### Locating the strain along [0001] under uniaxial stress that yields a desired density for InSe (R3m)

At which strain along [0001] under uniaxial stress does the density of InSe (R3m) reach 5.106 g/cm³, within 0.005 g/cm³? We answer this with optB88-vdW calculations in CP2K. Runs can be carried out only at 0, +1, +2 and +3 %, with no intermediate settings.

The first run, at 0 %, gives 5.215 g/cm³.

+2 % is chosen next because the value is too high and stretching a crystal usually lowers its density. This run gives 5.143 g/cm³.

The last two results, joined by a straight line, meet the target at roughly +3.0 %. At +3 %, the nearest setting, the calculation yields 5.105 g/cm³.

The search is complete after three runs, since this value matches the target within the tolerance.